Finding the strain along [001] under uniaxial stress at which InCo2Sb (P2_1) reaches a set volume per atom

This search finds the strain along [001] under uniaxial stress that gives InCo2Sb (P2_1) a volume per atom of 15.300 Å³, within 0.008 Å³. Each run is an r2SCAN calculation in VASP 6.6.1. Calculations are available only at -1.5, -0.75, 0, +0.75 and +1.5 %.

Run one, at 0 %: 15.377 Å³.

So far the result is too high. Because stretching a crystal usually gives it more volume, the search moves to -1.5 %. The result there is 15.305 Å³.

This matches the target within the tolerance. The search ends here, after two runs.